**Onset of strong absorption of Ba2TaBiO6 (C2/m) as a function of strain along [001] under uniaxial stress**

This section finds, by r2SCAN (shifted to the CAM-B3LYP gap) calculations in VASP, the strain along [001] under uniaxial stress at which the onset of strong absorption of Ba2TaBiO6 (C2/m) comes within 0.005 eV of 6.750 eV. Calculations are available only at -0.75, 0, +0.75 and +1.5 %.

At 0 %, the calculation yields 6.830 eV. The result lies above the target. To find out which way the value moves, a run at +1.5 % is made, giving 6.752 eV. The deviation from the target 6.750 eV is within the tolerance, so the search stops here.